# Strain along [100] under uniaxial stress as a route to a target density in TiNbSi4 (F222)

At which strain along [100] under uniaxial stress does the density of TiNbSi4 (F222) reach 4.880 g/cm³, within 0.005 g/cm³? Calculations with PBE in CP2K answer this. Runs could be performed at -1.6, -0.8, 0, +0.8 and +1.6 % and at no other settings.

To begin with, a run at 0 % gives 4.827 g/cm³. Here the value was too low, and stretching a crystal usually lowers its density. The next setting chosen on that basis was -1.6 %, giving 4.881 g/cm³. That result is within the tolerance, and no further runs were needed.